Mean nearest-neighbour distance among crystals of space group I-42m

We look among 11 crystals of space group I-42m for one with a mean nearest-neighbour distance of 2.4591 Å, within 0.0200 Å. Each candidate is calculated separately with PBE in SIESTA. Below is the mean atomic mass of each candidate, known before the search starts.

| candidate | mean atomic mass (u) |
|---|---|
| YScAl2O6 | 28.38 |
| BaSrZr2O6 | 50.34 |
| Ta3GeO8 | 61.96 |
| RbScTa2O6 | 58.83 |
| Ga4As3P | 66.83 |
| YAl2BiO6 | 44.78 |
| Zr2HfTiO8 | 44.73 |
| GeSn3O8 | 46.40 |
| NaLaRu2O6 | 46.00 |
| ZnAg2SnS4 | 66.01 |
| Cu2ZnSnS4 | 54.93 |

Among crystals of space group I-42m, a higher mean atomic mass has so far mostly gone with a larger mean nearest-neighbour distance. This guides the choice of the next candidate.

Starting with YScAl2O6, we find a mean nearest-neighbour distance of 1.9571 Å. With the value too low, the next choice is RbScTa2O6, which has a higher mean atomic mass of 58.83 u and gives 2.1334 Å. The result is below target, so Ga4As3P, with a higher mean atomic mass of 66.83 u, is next. It gives 2.4476 Å. This is the crystal that meets the target of 2.4591 Å, so the search is complete.